The task is to find, among 13 films that contain ruthenium, one whose surface energy is 3.2 J/m² to within 0.1 J/m². Each candidate is calculated in turn with PBEsol in VASP 6.6.1. The table below lists the mean nearest-neighbour distance for each candidate, taken from earlier calculations.

| candidate | crystal structure | film | mean nearest-neighbour distance (Å) |
|---|---|---|---|
| NiRuSiGe(100) | P2_1 | 9.3 Å | 2.351 |
| CoRuSiGe(001) | P2_1 | 14.1 Å | 2.346 |
| IrRu(10-10) | P-3m1 | 9.4 Å | 2.607 |
| RuMo(11-20) | WC type | 9.6 Å | 2.583 |
| Ru3Re(0001) | P6_3/mmc | 8.6 Å | 2.549 |
| CoNiRu(010) | Pmm2 | 8.9 Å | 2.431 |
| Al3NiRu2(010) | Cmmm | 6.2 Å | 2.513 |
| TiRuO4(010) | Cmmm | 9.9 Å | 1.900 |
| NbAlRu2(110) | Heusler | 4.3 Å | 2.515 |
| NiRuMo(100) | C2/m | 9.3 Å | 2.488 |
| CoRuSi2(001) | P2_1 | 13.7 Å | 2.326 |
| NiRuSi(10-10) | P-62m | 11.5 Å | 2.375 |
| Ti2AlRu(110) | P4/mmm | 4.4 Å | 2.545 |

Earlier calculations on films that contain ruthenium show that the surface energy mostly increases with the mean nearest-neighbour distance. This rule, which we apply only to films that contain ruthenium, guides the choice.

Starting with NbAlRu2(110), we find a surface energy of 2.7 J/m². The result is below the target. The next candidate should have a larger mean nearest-neighbour distance, so we take IrRu(10-10) (2.607 Å) and obtain 3.2 J/m². We have found the crystal we were looking for, which ends the search.